## Target mean nearest-neighbour distance for Mg3Sb2 (C2/m) and the share of Sb replaced by As that yields it

For Mg3Sb2 (C2/m), the share of Sb replaced by As is changed until the mean nearest-neighbour distance comes to 2.8677 Å, within 0.0100 Å. Method: PBEsol. Program: VASP. Runs are available only at 0, 25, 50, 75 and 100 %.

Starting at 100 % gives 2.6628 Å.
First run: extreme setting, value too low. Remaining settings lie on one side. Run at 75 % gives 2.6770 Å.
Still short of the target, in the right direction. The next run is at 25 %, giving 2.7793 Å.
The last step moved toward the target but stopped short. A run further on, at 0 %, gives 2.8732 Å.
This meets the target of 2.8677 Å. No further runs.
Exactly 2.8677 Å would lie at about 1.5 %, interpolated between runs.